Calculations with PET-OMat-S in UPET are used to find, among 11 crystals of three elements, one whose transverse speed of sound is 2.8 km/s within 0.1 km/s. Candidates are taken one at a time.

Each candidate is listed below together with its mean atomic mass, which is already known.

| candidate | structure | mean atomic mass (u) |
|---|---|---|
| Nb5CN4 | R-3m | 53.26 |
| ZrMoN2 | P-3m1 | 53.80 |
| GaInN2 | P3m1 | 53.14 |
| K6MnCl8 | Fm-3m | 38.21 |
| NiAgRu2 | P4/mmm | 92.18 |
| YZnSi | P-62m | 60.79 |
| Ta2NbC3 | I4/mmm | 81.81 |
| FeCoPt | I4mm | 103.29 |
| FeNi6Pt | P4/mmm | 75.39 |
| TaNbW2 | P4/mmm | 160.38 |
| La5As4P | Immm | 102.52 |

Earlier results for crystals of three elements show that those with a higher mean atomic mass mostly have a lower transverse speed of sound. This trend, which holds for crystals of three elements, guides the choice of candidates.

For La5As4P, the first candidate, the transverse speed of sound comes out at 2.5 km/s. Since the result falls short of the target, NiAgRu2 is chosen next for its lower mean atomic mass of 92.18 u. Its value is 2.5 km/s. This is too low, so the next candidate has a lower mean atomic mass: FeNi6Pt, with 75.39 u. It gives 2.9 km/s. The crystal sought has therefore been found, after three runs.